We look for the strain along [0001] under uniaxial stress that brings the density of MgSiO3 (R-3) to 3.746 g/cm³ (tolerance 0.005 g/cm³), calculating with PBEsol in the unnamed plane-wave code. The available settings are -2, -1, 0, +1 and +2 %, and no others.

At 0 %, the result is 3.772 g/cm³. The value so far is too high. Since stretching a crystal usually lowers its density, the next setting to try is +1 %. It gives 3.745 g/cm³. This meets the target, and we stop.